The question here is at which share of Ga replaced by Al the Debye temperature of Ga2BP3 (Pm) comes within 4.00 K of 376.86 K. I answered it with SevenNet-0+D3(BJ) calculations in SevenNet. Calculations are possible at 0, 25, 50 and 75 % only, and at no other setting.

I started at 75 %, which gives 453.20 K. At the extreme setting used first, the result was too high. I therefore turned to the remaining side and ran 50 %, which gives 426.07 K. A straight line through the last two runs reaches the target at about 5 %. The nearest setting available is 0 %, which gives 376.36 K. I accepted this value, since it lies within the tolerance, and made no further runs.